The question: at which pressure does the shortest interatomic distance of CaF2 (fluorite) reach 2.410 Å, within 0.009 Å? We answer it with PBE calculations in the unnamed plane-wave code. The available settings are -2, 0, 3, 15, 30, 50 and 75 GPa. No other values can be run.

We start at 0 GPa. The result is 2.386 Å. We try -2 GPa next, because the value is too low and pressure usually brings the atoms closer together. The run gives 2.408 Å. Close enough. The search stops after two runs.